**Ni2PdPtGe4 (Pm): setting the Poisson's ratio by adjusting the share of Ge replaced by Si**

The question was at which share of Ge replaced by Si the Poisson's ratio of Ni2PdPtGe4 (Pm) reaches 0.3332, to within 0.0010. I've tried to answer it with MACE-MPA-0 calculations in MACE 0.3.16. I should mention that I'm limited to 0, 25, 50 and 75 %, and runs at any other setting aren't possible.

The first run, at 75 %, gave 0.3131.

The opening run took the setting at one limit of the range and fell short. Every remaining candidate therefore lay on one side, and 25 % came next, giving 0.3277.

A straight line through the last two runs reaches the target at about 6 %. The nearest available setting is 0 %, which gave 0.3337.

That falls within the tolerance, so no further runs were needed.